## Finding the pressure that gives Au (fcc) a chosen lattice parameter a

At what pressure does Au (fcc) reach a lattice parameter a of 4.1061 Å, to within 0.0030 Å? Calculations with r2SCAN in VASP 6.6.1 answer this. We can run calculations at 0, 2.5, 5 and 7.5 GPa and at no other settings.

The search begins with a run at 0 GPa, giving 4.1269 Å. So far the result is too high, and we know that pressure usually shortens the lattice parameters. That points to 2.5 GPa as the next setting. It gives 4.1061 Å. The result lies within the tolerance, which ends the search after two runs.